A screen of crystals that contain selenium by minimum direct gap

Among 9 crystals that contain selenium, the search looks for one with a minimum direct gap of 0.76 eV (within 0.04 eV). Each candidate is calculated separately with r2SCAN+D3(BJ) in GPAW. For every candidate, the mean atomic mass is already known. It is given in the following table.

```
candidate,structure,mean atomic mass (u)
Al3Ga5Se8,P3m1,66
W2SeS3,P3m1,90
Mo4Se7S,R3m,81
PtSeS,P2_1/m,102
PtSeS,P-3m1,102
ZnSe,P4/nmm,72
CdSe,wurtzite,96
GaInSeS,R3m,74
Sn2Se3S,Cm,84
```

Among crystals that contain selenium, earlier results suggest that the minimum direct gap mostly falls as the mean atomic mass rises. The search uses this to choose the next candidate.

For the first candidate, W2SeS3, the calculation gives 1.47 eV.

Too high, so the next choice is PtSeS (P2_1/m), whose mean atomic mass is higher (102 u). The result is 0.72 eV.

With this result the search is complete. It took two runs in total.